The goal was to identify which of 13 crystals of space group P2/m that contain oxygen has a Debye temperature of 579.28 K to within 10.00 K. For this purpose, the Debye temperature was calculated with PBE in the unnamed code, one candidate after another.

For each candidate, the mean nearest-neighbour distance obtained in earlier calculations is given in the table below.

| candidate | mean nearest-neighbour distance (Å) |
|---|---|
| Zr3GeO8 | 2.02 |
| SiGeSn2O8 | 1.90 |
| SiGe3O8 | 1.85 |
| HfSi3O8 | 1.83 |
| SiSn3O8 | 1.96 |
| ZrHf3O8 | 2.11 |
| Hf3GeO8 | 2.02 |
| Mg3CuO4 | 2.11 |
| Mg3CdO4 | 2.17 |
| Si3SnO8 | 1.83 |
| Mg3HgO4 | 2.18 |
| ZrSi3O8 | 1.84 |
| Ti3GeO8 | 1.94 |

The choice of candidates was guided by earlier results for crystals of space group P2/m that contain oxygen, in which a larger mean nearest-neighbour distance mostly goes together with a lower Debye temperature.

1. The first candidate, Si3SnO8, gives a Debye temperature of 869.35 K.
2. The value exceeds the target, and we therefore selected ZrHf3O8, whose mean nearest-neighbour distance of 2.11 Å is larger. Its calculation gives 494.79 K.
3. This is below the target, so we turned to a crystal with a smaller mean nearest-neighbour distance, namely Hf3GeO8 (2.02 Å), which gives 503.41 K.
4. The value falls short of the target, and we therefore selected SiSn3O8, whose mean nearest-neighbour distance of 1.96 Å is smaller. Its calculation gives 577.02 K.

The crystal thus meets the target of 579.28 K within the tolerance and is the one the search was aimed at.